To find which of 13 crystals that contain molybdenum reaches a formation energy of -0.215 eV/atom (within 0.030 eV/atom), I ran rev-vdW-DF2 in VASP on one candidate after another. From earlier calculations I already had the mean nearest-neighbour distance of each candidate:

```
candidate    structure  mean nearest-neighbour distance (Å)
MoSnTe4          P-6m2                                 2.91
ZrMo3Te3Se5       P3m1                                 2.65
WMoS6             P4cc                                 2.20
MoTeSe             R3m                                 2.61
NbMo3Te5Se3       P3m1                                 2.66
V2WMoS8          P-6m2                                 2.38
W2Mo2Te7Se        P3m1                                 2.70
ReMo3Se3S5          Pm                                 2.43
ReMoSe4            R3m                                 2.54
TiMo3Te3S5        P3m1                                 2.54
ZrMo3S8           Imm2                                 2.43
TaMoTe3S          P3m1                                 2.66
ReMoTe2S2        P-6m2                                 2.57
```

Among crystals that contain molybdenum, a larger mean nearest-neighbour distance has mostly gone with a higher formation energy in earlier results. I relied on that when picking candidates.

1. For TiMo3Te3S5, my first candidate, the formation energy is -0.743 eV/atom.
2. The value is too low, so MoSnTe4 is tried next for its larger mean nearest-neighbour distance of 2.91 Å. It gives -0.070 eV/atom.
3. Since the value is too high, the next choice is W2Mo2Te7Se, whose mean nearest-neighbour distance is smaller at 2.70 Å. The result is -0.204 eV/atom.

W2Mo2Te7Se meets the target with -0.204 eV/atom, after three runs.